**Search among crystals that contain lead for a set band gap**

The task is to find a band gap of 3.94 eV, within 0.10 eV, among 12 crystals that contain lead. Candidates are calculated one at a time using B3LYP in VASP 6.6.1. The crystal structures had been relaxed with r2SCAN before these calculations.

The table below lists the mean atomic mass of each candidate, which is already known:

| candidate | structure | mean atomic mass (u) |
|---|---|---|
| SrZrTiPbO6 | Pmm2 | 53 |
| Ni3Pb2S2 | R-3m | 94 |
| Mg5PbTeSe4S | Cm | 67 |
| CdPb3Te4 | Imma | 156 |
| SrHf2PbO6 | P4/mmm | 75 |
| Mg5PbTe2Se4 | Cm | 75 |
| SrPbTe2 | R-3m | 138 |
| HfPbO3 | cubic perovskite | 87 |
| Zr2HfPb3Se9 | P3m1 | 113 |
| ZrTiPb2O6 | P4mm | 65 |
| CdPbTe2 | Pmc2_1 | 144 |
| Pb2TeS | Cm | 144 |

For crystals that contain lead, earlier results link a higher mean atomic mass to a smaller band gap in most cases. Candidates are picked with this in mind.

The first candidate is SrPbTe2, and its band gap comes out as 2.59 eV.

To raise the value, the next candidate has a lower mean atomic mass. This is Zr2HfPb3Se9 at 113 u, giving 1.22 eV.

The result for Zr2HfPb3Se9 moved away from the target, against the rule of thumb, so the mean atomic mass is not all that counts. The search continues. Since the value is below the target, we turn to SrZrTiPbO6, with a lower mean atomic mass of 53 u. It returns 4.01 eV.

This is within the tolerance, so this crystal is the one sought.